Among 10 crystals of three elements, I looked for a minimum direct gap of 1.35 eV to within 0.09 eV, calculating one candidate at a time with PBE+U in VASP 6.6.1. Before these calculations, I had relaxed the crystal structures with PBE. The table gives the mean atomic mass of each candidate, which I knew beforehand:

| candidate | structure | mean atomic mass (u) |
|---|---|---|
| KFeTe2 | C2/c | 87.5 |
| CuScO2 | P-6m2 | 35.1 |
| ScCoO3 | R-3c | 30.4 |
| MnSiN2 | Pna2_1 | 27.8 |
| Zn2Cd3S5 | R3m | 62.8 |
| Mg3Zn2O5 | R-3m | 28.4 |
| TiSn3O8 | Immm | 44.3 |
| ZnWO3 | C2/m | 59.4 |
| MgZnO2 | Pmn2_1 | 30.4 |
| Ta3VO10 | Pmm2 | 53.8 |

Among crystals of three elements, earlier results suggest that a higher mean atomic mass mostly goes with a smaller minimum direct gap. That gave me a way to choose. The search opens with TiSn3O8, whose minimum direct gap turns out to be 1.76 eV. That is too high, so next comes a crystal with a higher mean atomic mass: Ta3VO10, with 53.8 u. It gives 1.73 eV. Since the value is too high, I chose Zn2Cd3S5, with a mean atomic mass of 62.8 u, which is higher. The result is 1.30 eV. This crystal fits the target of 1.35 eV, and I stopped there after three runs.